The aim is to find, among 11 crystals that contain selenium, one with a formation energy of −0.19 eV/atom ± 0.02 eV/atom. Candidates are calculated one by one with PBEsol in the unnamed plane-wave code.

Known values of the mean atomic mass for all candidates:

| candidate | structure | mean atomic mass (u) |
|---|---|---|
| Zn2AlAgSeS3 | Cm | 55.1 |
| GaAg2BSeS3 | P1 | 58.9 |
| Mg5Zn3Se8 | R3m | 59.3 |
| GaAuTeSe | I2_12_12_1 | 118.3 |
| Li2HgSiSe4 | I-42m | 69.8 |
| Ge2BiSb3Te5Se3 | Cm | 113.9 |
| MgPbSeS | P4/mmm | 85.6 |
| InCuSe2 | R-3m | 84.1 |
| RbKAg8Te3Se3 | Pmm2 | 100.5 |
| Cd6SeS5 | Cm | 76.1 |
| ZnTlAsSe | R3m | 105.9 |

In earlier results for crystals that contain selenium, mean atomic mass and formation energy mostly rise together. We pick candidates with this in mind.

The search begins with GaAg2BSeS3. The calculated formation energy is −0.37 eV/atom. The result falls short of the target. We move to Cd6SeS5, with a higher mean atomic mass of 76.1 u, and get −0.63 eV/atom. Cd6SeS5 did not follow the expected trend. Its result moved away from the target, so the mean atomic mass does not explain everything. The search continues. To bring the value up, a crystal with a higher mean atomic mass is chosen. This is Ge2BiSb3Te5Se3 (113.9 u), which gives −0.08 eV/atom. From a straight line through the last two points, the target lies near a mean atomic mass of 106.3 u. We take ZnTlAsSe, at 105.9 u, and get −0.18 eV/atom. This is the crystal sought. The search ends after four runs.